We want to find the shear strain between [001] and [110] at which GaP (zinc blende) has a mean nearest-neighbour distance of 2.3459 Å, give or take 0.0010 Å. The runs use PBEsol in VASP 6.6.1. Calculations are possible at 0, +1.5, +3 and +4.5 %, and at no other settings.

Our first setting is 0 %, which gives 2.3535 Å. With the first run at the end of the range already too high, every remaining candidate lies on one side. The workflow picks +3 % and obtains 2.3395 Å.

The last two results, joined by a straight line, point to about +1.6 %. Running at the nearest available setting, +1.5 %, gives 2.3464 Å. The result falls within the tolerance, which completes the search.